### Finding a crystal with a set density among crystals of space group P-6m2 that contain selenium

Search over 12 crystals of space group P-6m2 that contain selenium for a density of 8.64 g/cm³, to within 0.20 g/cm³. Calculations: optB88-vdW in CP2K, one crystal at a time.

Candidates with their known mean atomic mass:

```
candidate,mean atomic mass (u)
ZnSnSeS,73.78
Mg4As2Se,46.58
ZnPbSe2,107.63
NbWSe4,98.77
TaReSe4,113.84
GaInSe2,85.62
InSe,96.90
Ca4As2Se,55.59
Cd4As2Se,96.92
WMoTe2Se2,115.49
Mo2SeS3,61.18
TaWTe2Se2,129.66
```

For crystals of space group P-6m2 that contain selenium, a higher mean atomic mass has mostly gone with a higher density in earlier results. This guides the choice here.

For WMoTe2Se2, taken first, the calculated density is 7.99 g/cm³.

Going to a higher mean atomic mass because the value is too low: TaWTe2Se2, mean atomic mass 129.66 u, result 8.63 g/cm³.

This crystal meets the target of 8.64 g/cm³. Search ended after two runs.